Which of 12 crystals that contain zinc has a minimum direct gap of 1.34 eV, within 0.09 eV? We calculate the minimum direct gap with PBE in FLEUR MaX-R8.1, one candidate at a time. All structures here are relaxed beforehand with PBEsol.

The mean atomic mass is known for all candidates. The table collects it.

```
candidate         mean atomic mass (u)
ZnCdSe2 (R3m)                    83.93
ZnSiO3 (Pnma)                    28.29
Zn2SeS (R3m)                     60.45
MgZnSe2 (P3m1)                   61.91
ZnHg2Te3 (C2)                   141.56
CaZnO2 (P-4m2)                   34.36
Mg2ZnO3 (C2/m)                   27.00
MgZn6O7 (C2/m)                   37.76
Zn2SO (Cm)                       44.70
Zn4SeS3 (P3m1)                   54.58
Zn2CdSe2S (P3m1)                 72.20
CdZnS2 (P-6m2)                   60.48
```

Earlier results for crystals that contain zinc show that those with a higher mean atomic mass mostly have a smaller minimum direct gap. We use this to guide the choice.

We begin the search with ZnCdSe2 and obtain 0.74 eV.

Since the value lies below the target, we move to a lower mean atomic mass and take CdZnS2, at 60.48 u. It yields 0.93 eV.

We need a higher value, so we choose Zn2SO, with a lower mean atomic mass of 44.70 u. Its result is 1.32 eV.

This is the crystal we are looking for, so the search stops here.